This search asks which strain along [001] under uniaxial stress gives BaAl4 (I4/mmm) a uniaxial stress of -0.58 GPa, within 0.10 GPa. The calculations are done with PET-OMat-S in UPET 0.3.1. Runs can be done at -1.5, -0.75, +0.75 and +1.5 %, but not at any setting in between or beyond.

Our starting point is +0.75 %, which gives 0.46 GPa. The current result is too high. Given that more stretching needs more tensile stress, the setting -0.75 % is the sensible next step, and it yields -0.54 GPa. That meets the target of -0.58 GPa. The search is complete after two runs.